### Worked example: tuning the band gap of ScAlGaInO6 (R3) through the biaxial strain in the (0001) plane

Problem: at which biaxial strain in the (0001) plane does the band gap of ScAlGaInO6 (R3) reach 2.681 eV, within 0.030 eV? We answer this with PBEsol calculations in VASP. Calculations are available only at the following settings: -3, -1.5, 0, +1.5 and +3 %.

To start, we try 0 %, which gives 3.071 eV. So far the value is above the target. A second point at +1.5 % gives 2.891 eV. Next, a straight line through the two latest points suggests about +3.2 %. The nearest available choice, +3 %, yields 2.698 eV. That value lies close enough to the target of 2.681 eV, and the search stops after three runs.